In this protocol the transverse speed of sound of 13 crystals of space group P3m1 that contain nitrogen is calculated one crystal after the other with r2SCAN in the unnamed code until one of them reaches 1.59 km/s within 0.10 km/s. Values of the volume per atom from earlier calculations are available for all candidates and are listed below.

\begin{tabular}{lr}
\hline
candidate & volume per atom (Å³) \\
\hline
ZrCdN2 & 13.9 \\
GaAlN2 & 10.9 \\
ZrHf2C2N & 12.4 \\
TaMoN & 12.8 \\
AlIn3Sb3N & 28.5 \\
ScIn3N4 & 15.3 \\
GaInN2 & 13.4 \\
Hf2NbC2N & 11.8 \\
TaNbN & 13.5 \\
NbMoN & 13.0 \\
AlGaIn4N6 & 14.0 \\
Zr2MoC2N & 11.9 \\
V2WCN2 & 9.2 \\
\hline
\end{tabular}

For crystals of space group P3m1 that contain nitrogen, earlier results indicate that a larger volume per atom mostly comes with a lower transverse speed of sound, so the next candidate is picked accordingly.

The search starts with AlGaIn4N6, whose transverse speed of sound is calculated to be 3.24 km/s. Since the result lies above the target, we turn to a crystal with a larger volume per atom, namely ScIn3N4 at 15.3 Å³. It gives 2.99 km/s. The result is above the target, so we continue with AlIn3Sb3N, a candidate with a larger volume per atom (28.5 Å³), and obtain 1.63 km/s. This lies within the tolerance around the target of 1.59 km/s, so this crystal is the one sought, found after three runs.